Control of effective hole mass in WMoTe2SeS (P3m1) by biaxial strain in the (0001) plane

The aim is to find the biaxial strain in the (0001) plane at which WMoTe2SeS (P3m1) has an effective hole mass of 0.87 mₑ, within 0.01 mₑ. The effective hole mass is calculated with r2SCAN in VASP. Before these calculations, all structures had been relaxed with rev-vdW-DF2. Calculations are available only at 0, +0.5, +1 and +1.5 %.

The first run, at 0 %, gives 1.00 mₑ.

Settings on only one side remain after the first run, at an extreme setting, returned a value that is too high. Running +1 % next gives 0.91 mₑ.

From a linear estimate through the last two points, the target lies at about +1.44 %. The run at the nearest available setting, +1.5 %, gives 0.87 mₑ.

The result lies within the tolerance, so the search stops here.